The target is a lattice parameter a of 4.939 Å for Ag2Au (C2/c), within 0.004 Å, and the setting to be found is the share of Ag replaced by Pt. All runs use PET-OMat-S in UPET. Only the settings 0, 25, 50, 75 and 100 % can be used for the calculations.

The search begins at 50 %. The result is 5.024 Å.

That is above the target, but one point does not tell which way to go. A run at 25 % gives 5.043 Å.

That step was in the wrong direction. We turn around and run at 75 %, which gives 4.949 Å.

Going the same way, further than before, the run at 100 % gives 4.938 Å.

This meets the tolerance, and no further runs are needed.